At which pressure does the Fermi velocity of Zr2NO (R-3m) come to 7.53 ×10⁵ m/s, within 0.03 ×10⁵ m/s? This was determined from PBEsol calculations performed in FLEUR. Runs are available at 0, 2.5, 5, 7.5 and 10 GPa and at no other settings.

The first run was performed at 0 GPa and gave 7.25 ×10⁵ m/s. The result at the limiting setting was too low, which left a single direction open for the search. The value obtained with 2.5 GPa was 7.39 ×10⁵ m/s.

A linear estimate based on the last two runs places the target near 5.0 GPa. We therefore calculated at 5 GPa, the closest available setting, and obtained 7.52 ×10⁵ m/s. With this value inside the tolerance, the search was concluded.